Here 10 sheets that contain selenium are screened for an energy above the bulk of 0.681 J/m², within 0.010 J/m². The energy above the bulk of each candidate is computed separately with PBEsol+D3(BJ) in SIESTA. The layer spacing of each candidate is known from earlier calculations. The following table lists these values.

```
candidate,form,layer spacing (Å)
Ga2In2TeSe3,2 layers,8.1459
BiSbTe2Se,3 layers,9.6331
HgPbTeSe,2 layers,8.1350
BiSbSe3,3 layers,9.2752
Sb2As2Te5Se,2 layers,9.5674
SnSeS,2 layers,5.6259
In4TeSe2S,2 layers,8.2948
SnSe2,4 layers,5.7489
GaSe,2 layers,7.8435
Bi2Se3,2 layers,9.3027
```

Earlier results for sheets that contain selenium point to a relation between layer spacing and energy above the bulk. A larger layer spacing mostly comes with a higher energy above the bulk. The search is guided by this relation. SnSeS is calculated first. The result is 0.633 J/m². Being below the target, this calls for a candidate with a larger layer spacing. SnSe2, at 5.7489 Å, gives 0.676 J/m². This crystal is therefore the one that was sought.